The aim is to find the pressure at which H5C9SClO (P-1) has a band gap of 1.20 eV, within 0.01 eV. The runs were made with LDA in VASP. Before these calculations, the structures were relaxed with HSE06+D3. The choice is limited to 0, 1, 2, 3 and 4 GPa, since these are the only settings at which runs can be made.

Starting at 0 GPa, the calculation gives 1.26 eV. The search began at the edge of the available settings, where the result came out too high. This leaves one direction open, and the run with 2 GPa gives 1.16 eV. Following a straight line through the last two runs, the target lies near 1.2 GPa. The next run uses 1 GPa, the nearest setting, and gives 1.20 eV. The target, 1.20 eV, is reached within the tolerance, so the search ends.